Using tblite 0.8.0 with GFN1-xTB, the volume per atom was computed candidate by candidate to find which of 11 crystals that contain aluminium comes to 19.4 Å³ within 0.2 Å³. Below, the candidates are listed together with their mean atomic mass, which is known beforehand.

```
candidate           mean atomic mass (u)
AlGa4As5 (I-4)                      68.0
AlB5PN5 (Amm2)                      15.2
Al6P5N (C222)                       27.6
Al2Ga6As7N (P3m1)                   63.2
Al7GaP8 (R3m)                       31.6
Al3Ga2InAs5P (Cm)                   61.7
Al2GaAs3 (P3m1)                     58.1
Al2Ga2As3P (P-4m2)                  56.1
Al4As2PN (R3m)                      37.8
AlGa7As8 (P-4m2)                    69.7
Al5Ga2As5P2 (R3m)                   50.8
```

For crystals that contain aluminium, earlier results indicate that the volume per atom is mostly larger where the mean atomic mass is higher. This relation was used to choose candidates.

To begin, AlB5PN5 is taken, giving a volume per atom of 10.9 Å³. Since the value falls short, a candidate with a higher mean atomic mass comes next. That is Al2GaAs3 (58.1 u), which gives 22.4 Å³. A linear estimate from the last two results places the target near a mean atomic mass of 46.9 u, so Al5Ga2As5P2, at 50.8 u the closest among those left, is calculated next. It yields 22.1 Å³. The value lies above the target. The search therefore moves to Al4As2PN, whose mean atomic mass of 37.8 u is lower, and obtains 19.3 Å³. The search thus ends with this crystal, which meets the target within the tolerance.